**A target mean nearest-neighbour distance among crystals that contain tin**

The question here is which of 9 crystals that contain tin has a mean nearest-neighbour distance of 1.980 Å, within 0.020 Å. We calculate the mean nearest-neighbour distance for one candidate at a time, using MACE-MPA-0 in MACE.

Below are the candidates together with their known mean atomic mass.

| candidate | mean atomic mass (u) |
|---|---|
| BaCu2SnSe4 (Ama2) | 87 |
| Pt5SiSn (P4/mmm) | 160 |
| SnPbO3 (P4mm) | 75 |
| Ag2SnCl6 (P4/mnc) | 61 |
| LiAlSn2O6 (R3) | 37 |
| CaGeSnPb5O2 (Amm2) | 130 |
| SrNbCrSnO6 (F-43m) | 45 |
| SiGe2SnS5 (Cm) | 50 |
| TiV3Co8Sn4 (Pm-3m) | 72 |

In crystals that contain tin, as earlier results show, the mean nearest-neighbour distance is mostly larger when the mean atomic mass is higher. This served as our guide in the search.

The search begins with SnPbO3. Its mean nearest-neighbour distance is 2.161 Å. To bring the value down, we take SrNbCrSnO6, which has a lower mean atomic mass (45 u). This gives 2.172 Å. The result for SrNbCrSnO6 moved away from the target, against the rule of thumb, so the mean atomic mass is not all that counts. We continue the search. Since the value is too high, the next choice is LiAlSn2O6, with a lower mean atomic mass of 37 u. Its result is 1.986 Å. That matches the target of 1.980 Å, and the search stops after three runs.